### Candidates from crystals that contain strontium with a required formation energy

We look for a crystal among 13 crystals that contain strontium whose formation energy is −0.4681 eV/atom, to within 0.1000 eV/atom. Each candidate is calculated in turn with SevenNet-0, using SevenNet.

The table below gives the volume per atom of the candidates, as obtained in earlier calculations.

| candidate | structure | volume per atom (Å³) |
|---|---|---|
| SrSn2PbO6 | I-42m | 13.89 |
| Sr2GaAuO4 | P4/mmm | 15.09 |
| SrZn2Sb2 | P-3m1 | 28.03 |
| Sr2RuSnO6 | P4/mcc | 13.26 |
| SrVBi2 | I4/mmm | 29.93 |
| SrRuO3 | P4/mbm | 12.56 |
| Sr2Ti2Bi2OF2 | I4/mmm | 20.78 |
| Ba2SrTi3O9 | P4mm | 13.18 |
| SrEuO2 | P4/mmm | 17.05 |
| SrGe2PbO6 | P4/mmm | 11.66 |
| SrCaTi2O6 | I4mm | 12.28 |
| CsSrH3 | cubic perovskite | 23.68 |
| SrZrSnPbO6 | P4/mmm | 14.40 |

The choice of candidates is guided by earlier results for crystals that contain strontium, in which a larger volume per atom mostly came with a higher formation energy. For SrGe2PbO6, the first crystal calculated, the result is −1.7884 eV/atom. To bring the value up, we go to a larger volume per atom. The candidate Sr2Ti2Bi2OF2, at 20.78 Å³, gives −2.1242 eV/atom. The step to Sr2Ti2Bi2OF2 increased the distance to the target. Clearly the volume per atom does not account for everything, so we continue. To bring the value up, we go to a larger volume per atom. The candidate SrVBi2, at 29.93 Å³, gives −0.2424 eV/atom. Following a straight line through the last two results, the target should lie near a volume per atom of 28.83 Å³. The closest remaining candidate, SrZn2Sb2 at 28.03 Å³, gives −0.4897 eV/atom. This crystal is the one sought, and the search ends with four runs in total.